This search looks for the strain along [1-100] under uniaxial stress that gives Ti4Al2CN (P-3m1) a volume per atom of 13.13 Å³, allowing 0.01 Å³. All runs are done in VASP with PBEsol. For this search, runs are limited to -1.5, -1, -0.5 and 0 %.

The search starts at 0 %, which gives 13.25 Å³.

With the result too high, the search turns to the side indicated by physics: stretching a crystal usually gives it more volume. Accordingly, −0.5 % is run next and returns 13.21 Å³.

The last two runs define a straight line that meets the target at about −1.50 %. At −1.5 %, the nearest setting available, the result is 13.13 Å³.

That lies within the tolerance, so no further run is needed. Total: three runs.